**Which of the crystals of two elements has the wanted density of states near the Fermi level**

We searched 9 crystals of two elements for one with a density of states near the Fermi level of 0.657 states/eV per atom, within 0.020 states/eV per atom, computing the density of states near the Fermi level of each candidate in turn with WC+SOC in Elk. The crystal structures had been relaxed beforehand with r2SCAN. The mean atomic mass, already known for every candidate, is listed below.

| candidate | structure | mean atomic mass (u) |
|---|---|---|
| AuPt | CsCl type | 196.03 |
| AuPd | CsCl type | 151.69 |
| VIr | P4/mmm | 121.58 |
| AlSn | P3m1 | 72.85 |
| HfIr | P4/mmm | 185.36 |
| GeSn | P3m1 | 95.67 |
| GaP | rock salt | 50.35 |
| TiP | rock salt | 39.42 |
| NiAu | CsCl type | 127.83 |

In earlier results for crystals of two elements, the density of states near the Fermi level was mostly higher where the mean atomic mass was higher. The search uses this as a guide. A first calculation for AuPd yields a density of states near the Fermi level of 0.774 states/eV per atom. Since the result is too high, we chose NiAu, whose mean atomic mass is lower at 127.83 u, and obtained 1.310 states/eV per atom. The result for NiAu moved away from the target, against the rule of thumb, so the mean atomic mass is clearly not all that counts. We continued the search nonetheless. Since the result is too high, we chose TiP, whose mean atomic mass is lower at 39.42 u, and obtained 0.664 states/eV per atom. With this the target of 0.657 states/eV per atom is met within the tolerance, and this crystal is the answer.